Question: at which strain along [001] under uniaxial stress does the mean nearest-neighbour distance of GaIn3Se4 (I-42m) reach 2.6843 Å, within 0.0020 Å? Calculations with r2SCAN in VASP 6.6.1 are used to answer it. The available settings are restricted to -1.5, -0.75, 0, +0.75 and +1.5 %.

A first calculation at 0 % gives 2.6758 Å. So far the result is too low. It is known that stretching a crystal usually moves its atoms apart. The next setting is therefore +1.5 %, and it yields 2.6918 Å. Fitting a straight line to the last two results puts the target near +0.80 %. The run is made at +0.75 %, the nearest available setting, and gives 2.6837 Å. Result 2.6837 Å at +0.75 % satisfies the target. The search ends after three runs.